At which biaxial strain in the (001) plane does the minimum direct gap of SiO2 (rutile) come to 6.207 eV, within 0.030 eV? The following runs with r2SCAN in the unnamed plane-wave code settle this. Calculations are available only at the following settings: -2, -1, 0, +1 and +2 %.

Our first setting is 0 %. The result is 6.540 eV. This is above the target, and one run does not show which way to go, so a second run is made at -2 %. It gives 6.908 eV. The linear estimate from the last two runs is about +1.8 %, so the next run is at +2 %, the nearest available setting. It gives 6.218 eV. Since this is close enough to 6.207 eV, within the tolerance, no further runs are needed. The search took three runs in total.

The following table gives each run from the steps above, in the order in which they were made.

| strain (%) | minimum direct gap (eV) |
|---|---|
| 0 | 6.540 |
| -2 | 6.908 |
| 2 | 6.218 |